This part of the report searches 10 cadmium vacancies for one with a defect formation energy of 3.98 eV, within 0.10 eV, and the defect formation energy of each candidate is calculated in turn with r2SCAN in the unnamed code.

The outward shift of the neighbours of each candidate is already known from earlier calculations and is listed in the table below.

```
candidate    crystal structure                                                                               defect  mean outward shift of neighbours (Å)
ZnCd2S3                   Imm2                                                         Cd vacancy, cell of 29 atoms                                -0.085
MgZnCd2TeS3                 Pm                                  Cd vacancy (next to 3 S and 1 Te), cell of 31 atoms                                -0.134
ZnCd3S4                  P-42m  Cd vacancy (site 2 of 2), −0.5% biaxial strain in the (001) plane, cell of 31 atoms                                -0.115
Cd4SeS3                   Pmm2                                           Cd vacancy (next to 4 S), cell of 31 atoms                                -0.059
CdSiSnO5                  C2/c                                                         Cd vacancy, cell of 47 atoms                                 0.058
Cd2Hg2Te3Se                R3m                                          Cd vacancy (next to 4 Te), cell of 31 atoms                                -0.240
Cd3Pd               Cu3Au type                                                         Cd vacancy, cell of 31 atoms                                -0.059
Zn3CdO4                   P3m1                                           Cd vacancy (site 2 of 2), cell of 47 atoms                                 0.029
Cd2GeSnO6                   R3                                           Cd vacancy (site 2 of 2), cell of 39 atoms                                 0.115
Zn2Cd2SeS3                P3m1                                           Cd vacancy (site 1 of 2), cell of 31 atoms                                -0.097
```

Since earlier results for cadmium vacancies show that a larger outward shift of the neighbours generally comes with a higher defect formation energy, this was used as a guide in the search.

The first candidate is the Cd vacancy in Cd2Hg2Te3Se, whose defect formation energy comes out as 2.58 eV. The value is below the target, so the search moves to a candidate with a larger outward shift of the neighbours. This is the Cd vacancy in MgZnCd2TeS3, whose outward shift of the neighbours is -0.134 Å, and it gives 3.76 eV. Drawing a straight line through the last two results, the target would be reached at an outward shift of the neighbours of about -0.114 Å, so the nearest remaining candidate, the Cd vacancy in ZnCd3S4 (-0.115 Å), was calculated next and gives 4.40 eV. After three runs, the search ends without a match. Judging from the results so far and the rule that guided the search, the crystal we are looking for should have an outward shift of the neighbours between -0.134 Å and -0.115 Å, yet none of the candidates still untried falls in that range. The closest result came from the Cd vacancy in MgZnCd2TeS3, with 3.76 eV.